Here, 13 crystals that contain zinc are candidates, and the task is to find one whose band gap is 3.1 eV, within 0.1 eV. Band gap is calculated for each in turn with rSCAN in GPAW. The crystal structures had been relaxed with PBEsol before these calculations. The table lists the mean atomic mass of each candidate, which is already known.

| candidate | structure | mean atomic mass (u) |
|---|---|---|
| ZnHgTeSe | P3m1 | 118 |
| Mg3ZnSe4 | Pm-3m | 57 |
| ZnSnAs2 | I-42d | 83 |
| ZnAl2Se4 | I-4 | 62 |
| SrZn2As2 | P-3m1 | 74 |
| ZnIn4CdO8 | F-43m | 55 |
| ZnCd3S4 | Amm2 | 66 |
| ZnCdSiGeO6 | R3 | 37 |
| ZnNiSb | half-Heusler | 82 |
| TiZnCdPd | Pmm2 | 83 |
| ZnAg | R-3m | 87 |
| ZnGeAs2 | I-42d | 72 |
| Zn3CdO4 | Pm | 47 |

Earlier results for crystals that contain zinc show that those with a higher mean atomic mass mostly have a smaller band gap, and this guides the choice.

The first candidate is ZnGeAs2, with a band gap of 0.6 eV. Since the result is too low, ZnCdSiGeO6 is chosen for its lower mean atomic mass (37 u). It gives 3.1 eV. That value lies within the tolerance, and the search among crystals ends here after two runs.